### Which biaxial strain in its plane gives WS2 (single layer) the wanted band gap

At which biaxial strain in its plane does the band gap of WS2 (single layer) reach 1.12 eV, within 0.04 eV? We answer this with PBE calculations in CP2K. Only the settings 0, +1, +2 and +3 % are available for runs.

Starting at 0 % gives 1.83 eV.

The first result, taken at an end of the range, was too high. This leaves only one direction open. Running with +2 % gives 1.36 eV.

A straight line through the last two runs reaches the target at about +3.0 %. The nearest available setting is +3 %, which gives 1.13 eV.

The result lies within the tolerance, and the target of 1.12 eV is met after three runs.

The table below lists all runs described above, in the order in which they were made.

```
strain (%)  band gap (eV)
0                    1.83
2                    1.36
3                    1.13
```